Which of 11 crystals that contain tin has a Young's modulus of 188 GPa, within 4 GPa? The Young's modulus is calculated with PET-OMat-S in UPET, one candidate at a time. Earlier calculations give the following values of volume per atom for the candidates.

| candidate | structure | volume per atom (Å³) |
|---|---|---|
| AgAuSn8 | C222 | 26.5 |
| Si2GeSn5 | Cm | 30.6 |
| La2AuPt3Si3Sn | P1 | 20.5 |
| Ni3SiSn3 | Cm | 16.8 |
| Mg4SnTeSe4 | R3m | 23.4 |
| Si4Ge7Sn | Cm | 23.5 |
| Ti2SnBrN3 | P4/mmm | 13.4 |
| Al3Sn | Cmmm | 19.8 |
| NiAgSn8 | C222 | 25.1 |
| FeCo2Sn3 | Cmmm | 17.6 |
| CsSnI2Br | P4/mmm | 46.9 |

Earlier results for crystals that contain tin show that those with a larger volume per atom mostly have a lower Young's modulus. This guides the choice of the next candidate.

We start with FeCo2Sn3. Its Young's modulus comes out as 122 GPa. Too low, so a smaller volume per atom is wanted next. Ti2SnBrN3, with 13.4 Å³, gives 190 GPa. So this crystal meets the target 188 GPa, and no further candidates need to be checked.